The strain along [001] under uniaxial stress at which the effective hole mass of ZrPtS4 (C2/m) equals 0.90 mₑ, to within 0.01 mₑ, is found by calculations in the unnamed code with rVV10. Only the following settings are available for calculation: -1.6, -0.8, 0, +0.8 and +1.6 %.

The search begins at +0.8 %, where the value is 0.82 mₑ. The value lies below the target. With only one run, the direction is unknown, so -0.8 % is tried next. It yields 0.90 mₑ. The result lies within the tolerance, and the search stops here, after two runs.